Target entropy at 298 K within crystals that contain selenium

Calculations with PBEsol in VASP 6.6.1, one candidate at a time, look for an entropy at 298 K of 28 J/(K·mol of atoms) within 1 J/(K·mol of atoms) among 16 crystals that contain selenium.

Already known mean atomic mass per candidate:

| candidate | structure | mean atomic mass (u) |
|---|---|---|
| K4TeSe | P4/mmm | 60 |
| K4Li4Se3S | I4mm | 38 |
| Cd3HgSe4 | P-43m | 107 |
| FeSeS | Pmn2_1 | 56 |
| Na2In2Se3S | Cm | 68 |
| MgBeSe2 | P3m1 | 48 |
| CdSnSe2 | R-3m | 97 |
| GaInCu2Se4 | I-4 | 78 |
| RbScSe2 | R-3m | 72 |
| ZnCdTeSe | P3m1 | 96 |
| CdSe | NiAs type | 96 |
| ZnHgTeSe | Pmm2 | 118 |
| KAuSe | Cmcm | 105 |
| Be2SeS | P-4m2 | 32 |
| HfSiSe | P4/nmm | 95 |
| MgZn3Se4 | Cm | 67 |

The search is guided by earlier results for crystals that contain selenium: where the mean atomic mass is higher, the entropy at 298 K is mostly higher as well.

The first candidate, MgZn3Se4, gives 36 J/(K·mol of atoms). The value is above the target, so the next candidate has a lower mean atomic mass. This is MgBeSe2 (48 u), which gives 28 J/(K·mol of atoms). This crystal is the one looked for, and the search ends here.